# Which of the crystals of space group R3 has the band gap I want?

I had 13 crystals of space group R3 and wanted one with a band gap of 2.36 eV, give or take 0.20 eV. Using HSE06 in VASP 6.6.1, I calculated the band gap for one candidate after another. The structures themselves come from an earlier relaxation with PBE+D3(BJ).

For every candidate, the mean atomic mass is already known:

| candidate | mean atomic mass (u) |
|---|---|
| BiSbI6 | 136.5 |
| LuScCl6 | 54.1 |
| ScGaCl6 | 40.9 |
| Mg2SiSe6S | 58.3 |
| SnPbCl6 | 67.3 |
| Sn3SeS5 | 66.2 |
| HfCdCl6 | 63.0 |
| MgGeBr6 | 72.0 |
| YScCl6 | 43.3 |
| ScAlCl6 | 35.6 |
| BiSb3I12 | 131.1 |
| ZrHfTiTe6 | 120.4 |
| SnPbI6 | 135.9 |

To pick the next candidate, I leaned on a pattern seen in earlier results for crystals of space group R3: where the mean atomic mass is higher, the band gap is mostly smaller.

I began with SnPbI6 and got 1.23 eV. Since the value is too low, I chose ZrHfTiTe6, with a mean atomic mass of 120.4 u, which is lower. The result is 0.00 eV. With ZrHfTiTe6, the value went the wrong way despite the rule of thumb. Clearly the mean atomic mass is not the whole story, and the search continues. Falling short of the target, I turned to a crystal with a lower mean atomic mass, MgGeBr6 at 72.0 u. It gives 2.48 eV. This is the crystal I was looking for, and the search ends after three runs.